Which strain along [001] under uniaxial stress brings the mean nearest-neighbour distance of Hf3MoN2 (Amm2) to its target value

Our aim was to locate the strain along [001] under uniaxial stress at which Hf3MoN2 (Amm2) has a mean nearest-neighbour distance of 2.177 Å, allowing a deviation of 0.002 Å, and we did this through a series of PET-OMat-S calculations in UPET. Our runs are restricted to 0, +1.2, +2.4 and +3.6 %, which means any answer must come from among these points.

At +1.2 %, the first calculation returned 2.156 Å. The value obtained so far was too low, and since stretching a crystal usually moves its atoms apart, the search moved to +2.4 %, which gave 2.168 Å. Drawing a straight line through the two most recent results puts the target near +3.3 %. We therefore chose +3.6 %, which is as close as the settings allow, and found 2.178 Å. The result matches the target of 2.177 Å within the tolerance, and with three runs made the search was finished.

The table below lists all runs described so far, in the order in which they were made.

| strain (%) | mean nearest-neighbour distance (Å) |
|---|---|
| 1.2 | 2.156 |
| 2.4 | 2.168 |
| 3.6 | 2.178 |